**Finding the pressure that gives CdPbSe2 (P4mm) a wanted lattice parameter a**

For CdPbSe2 (P4mm), the lattice parameter a is to be brought to 5.257 Å, within 0.006 Å, by choosing the pressure. Calculations with r2SCAN+rVV10 in VASP at different settings settle the question. Calculations are available only at 0, 1, 2 and 4 GPa, so the answer has to be chosen from among these settings.

We begin at 0 GPa and obtain 5.276 Å.

The result up to now is too high. It is known that pressure usually shortens the lattice parameters, so the setting should be changed in that sense, and we therefore try 1 GPa, obtaining 5.244 Å.

The search therefore stops without success. The results for 0 GPa and 1 GPa, two neighbouring settings, enclose 5.257 Å, but neither is within the tolerance. We report 1 GPa as the closest, with 5.244 Å, and note that a straight line between the two results reaches the target at about 0.6 GPa.